Sought here is the biaxial strain in the (100) plane at which Si2GeO6 (C222) attains an in-plane stress of −1.5 GPa, within 0.3 GPa, as calculated with PET-OMat-S in UPET 0.3.1. At present, runs can be set up at -2, -1, +1 and +2 % only.

The first run, at −2 %, gives −3.2 GPa. It is known that more stretching needs more tensile stress. As the current value is too low, the next setting is −1 %, and it gives −1.6 GPa. The target of −1.5 GPa is met within the tolerance, and no further runs are needed.